Target: volume per atom of Zn3Be2SeS4 (R3m) equal to 18.278 Å³, within 0.010 Å³. The strain along [11-20] under uniaxial stress needed is found from PET-MAD-S 1.6 calculations in UPET 0.3.1. Only the settings 0, +0.8, +1.6 and +2.4 % are available for calculation.

A first run at 0 % gives 18.067 Å³. The value so far is too low. Since stretching a crystal usually gives it more volume, the next setting was taken on the side this indicates: +0.8 %, which gave 18.137 Å³. The linear estimate is about +2.41 %. Nearest setting: +2.4 %. Result: 18.273 Å³. This meets the target of 18.278 Å³ within the tolerance. No further runs were made.